For TaAl3 (I4/mmm), the aim is a Fermi velocity of 3.39 ×10⁵ m/s, within 0.02 ×10⁵ m/s. The question is what biaxial strain in the (001) plane gets there, and SCAN calculations in VASP answer it. The search is confined to -1, 0, +1 and +2 %, as these are the only settings at which runs can be made.

To begin with, a calculation at -1 % yields 3.51 ×10⁵ m/s.

With the first run at a limit of the range and its value too high, the remaining candidates all lie on one side. Trying 0 % next gives 3.39 ×10⁵ m/s. Close enough: the search is complete.